Solution: choosing the biaxial strain in the (111) plane that gives BN (zinc blende) its wanted density

For BN (zinc blende), find the biaxial strain in the (111) plane at which the density comes to 3.510 g/cm³ within 0.010 g/cm³. Each run is a calculation with PBEsol in VASP 6.6.1. Only the following settings are available: -1.5, 0, +1.5 and +3 %.

At +3 %, the first run gives 3.325 g/cm³.
Here the value is too low. It is known that stretching a crystal usually lowers its density, so 0 % is chosen next. The run gives 3.510 g/cm³.
Since this lies within the tolerance of the target value, no further runs are needed.